## A search among crystals with the half-Heusler structure for a target band gap

This section searches 14 crystals with the half-Heusler structure for one whose band gap equals 0.472 eV, allowing a deviation of 0.040 eV. Each candidate is calculated separately in VASP 6.6.1 with PBEsol. Previous calculations have established the formation energy of each candidate. The table below presents these values.

| candidate | formation energy (eV/atom) |
|---|---|
| FeSiAs | -0.18 |
| HfAlAu | -0.55 |
| HfCoSb | 0.24 |
| TiRuTe | -0.60 |
| TiPtSi | -0.99 |
| HfNiSi | -0.86 |
| HfInAu | -0.45 |
| ZrAlAu | -0.60 |
| TiAlMo | 0.58 |
| HfGaAu | -0.53 |
| NbFeP | -0.80 |
| ZrIrSb | -0.98 |
| NbCoPb | -0.01 |
| RuWSi | -0.17 |

As earlier results for crystals with the half-Heusler structure show, those with a higher formation energy mostly have a smaller band gap, and this relationship informs the order in which candidates are examined.

The calculation for HfNiSi, taken first, gives 0.708 eV. The result is above the target, which points to a crystal with a higher formation energy. For ZrAlAu, with a formation energy of -0.60 eV/atom, the value obtained is 0.454 eV. As this value is within the tolerance of the target, the search is concluded, and this crystal is the one sought.